This section describes a search among 11 crystals that contain barium for a minimum direct gap of 3.41 eV, within a tolerance of 0.20 eV. Each candidate was calculated in turn with WC as implemented in Elk 10.4.9. The geometries entering these calculations come from a prior relaxation with PBEsol.

Before the search, the mean atomic mass of each candidate was already available. It is listed below.

| candidate | mean atomic mass (u) |
|---|---|
| BaTiO3 (cubic perovskite) | 46.64 |
| BaLiBi (P-6m2) | 117.75 |
| BaZr2SnO6 (Amm2) | 53.45 |
| Ba2AsCl (R-3m) | 96.26 |
| BaLiP (P-6m2) | 58.41 |
| BaSe (rock salt) | 108.15 |
| BaLiF3 (cubic perovskite) | 40.25 |
| BaSrF4 (P4/nmm) | 50.16 |
| BaTiO3 (Amm2) | 46.64 |
| Ba2TaAlO6 (P4/mmm) | 57.86 |
| BaLiSb (P-6m2) | 88.68 |

The choice is guided by earlier results for crystals that contain barium: those with a higher mean atomic mass mostly have a smaller minimum direct gap.

1. The search begins with BaLiSb. Its minimum direct gap is 0.59 eV.
2. This is too low, so the next candidate should have a lower mean atomic mass. We chose BaZr2SnO6, with a mean atomic mass of 53.45 u, which gives 3.40 eV.

That matches the target of 3.41 eV, so this is the crystal sought, found after two runs.